The minimum direct gap of 9 crystals that contain sulfur is calculated one by one with rSCAN (GPAW 26.7.0) until one reaches 2.27 eV within 0.02 eV. Geometry from a prior relaxation with HSE06+D3.

Listed below: candidates and mean atomic mass (known beforehand).

| candidate | mean atomic mass (u) |
|---|---|
| Mg2Sc2Te2S3 (P-3m1) | 54.43 |
| GaS (R-3m) | 50.89 |
| AlGePS (P3m1) | 40.66 |
| GaS (P6_3/mmc) | 50.89 |
| AlSnPS (P3m1) | 52.18 |
| Mg2In2Te2S3 (P-3m1) | 69.96 |
| MoS2 (P6_3/mmc) | 53.36 |
| Mg2Al2Te2S3 (P-3m1) | 50.44 |
| AlSiPS (P3m1) | 29.53 |

The choice of candidates relies on earlier results for crystals that contain sulfur, in which a higher mean atomic mass has mostly come with a smaller minimum direct gap.

Start with AlSiPS: 2.37 eV. Too high, so the search moves to a higher mean atomic mass. AlGePS, with 40.66 u, gives 2.27 eV. Accepted as the crystal looked for. Total: two runs.